# Si5GeN8 (Cc): biaxial strain in the (001) plane required for a target minimum direct gap

For Si5GeN8 (Cc), the biaxial strain in the (001) plane giving a minimum direct gap of 6.02 eV within 0.04 eV is sought by calculation (GLLB-SC, GPAW). All structures had been relaxed with r2SCAN prior to the calculations. Only the following settings are open for runs: -1, 0, +1 and +2 %.

The first calculation, at 0 %, yields 6.64 eV. Result too high, direction unknown from one point. Run at +1 % gives 6.35 eV. A linear estimate gives about +2.1 %. Run at +2 %, nearest possible: 6.03 eV. That meets the target 6.02 eV within tolerance. Search stopped after three runs.